### Searching films with (110) faces for a crystal with a target electron affinity

This search looks through 11 films with (110) faces for an electron affinity of 5.013 eV, within 0.100 eV. I ran PBE+D3(BJ) calculations in Quantum ESPRESSO 7.5 for one candidate after another. Structural relaxation was done separately, with PBE, before these runs.

The table below gives the band gap of each candidate, taken from earlier calculations.

| candidate | crystal structure | film | band gap (eV) |
|---|---|---|---|
| CdO(110) | zinc blende | 7.3 Å | 0.652 |
| CsI(110) | CsCl type | 16.5 Å | 3.348 |
| K4Na2Te3(110) | – | 8 Å, K at the surface | 1.778 |
| SnO2(110) | I-42d | 10.3 Å | 1.712 |
| MgO(110) | rock salt | 6.0 Å | 1.974 |
| Ge2N2O(110) | – | 9 Å, N at the surface | 1.690 |
| Sn2H(110) | – | 9 Å, H-capped, H at the surface | 0.284 |
| NaCl(110) | rock salt | 8.1 Å | 4.310 |
| Na2Ag4Te3(110) | – | 8 Å, Ag at the surface | 0.311 |
| SiC(110) | zinc blende | 7.7 Å, H-capped | 2.081 |
| Mg2SO(110) | P4/mmm | 19.4 Å | 3.063 |

To choose among the candidates, I rely on earlier results for films with (110) faces, which show that those with a larger band gap mostly have a smaller electron affinity.

Starting candidate: CsI(110), result 1.599 eV.

Since the value falls short of the target, I took CdO(110), whose band gap is smaller at 0.652 eV. The result was 5.020 eV.

This crystal is the one I was looking for.